**Matching a required density within a set of crystals that contain silicon**

Among 15 crystals that contain silicon, a crystal with a density of 8.0 g/cm³, within 0.4 g/cm³, was sought. Candidates were calculated one after another using r2SCAN+rVV10 in the unnamed code. The table below gives the known mean atomic mass of each candidate.

\begin{tabular}{lrr}
\hline
candidate & structure & mean atomic mass (u) \\
\hline
Ni2Pt2SiGe & Cm & 101.38 \\
NbSi5C6 & P3m1 & 25.45 \\
SnSiO4 & P6\_3mc & 35.13 \\
ScInSiS & P3m1 & 54.98 \\
SiGeSn2O8 & P2 & 38.84 \\
Zr2TaSiC4 & P3m1 & 54.94 \\
Zn2SiSnP4 & I-4 & 50.18 \\
Co3Mo3Si2GeSn & Pm & 71.22 \\
SiGe3 & P-4m2 & 61.49 \\
Si3Ge2Sn2C3 & R3m & 50.30 \\
CeCo2Si2 & I4/mmm & 62.83 \\
NiRuSiGe & Pm & 65.12 \\
TiSiGe & F222 & 49.53 \\
Hf2TaSi2 & P4/mbm & 118.82 \\
SiS2 & CdI2 type & 30.74 \\
\hline
\end{tabular}

In earlier results for crystals that contain silicon, a higher density was mostly found where the mean atomic mass was higher. This trend guided the search.

Starting with SiS2, the result was 2.8 g/cm³.

The value was too low. The search moved to a higher mean atomic mass with Co3Mo3Si2GeSn (71.22 u), which gave 8.2 g/cm³.

This crystal was within the tolerance of the target, and the search ended after two runs.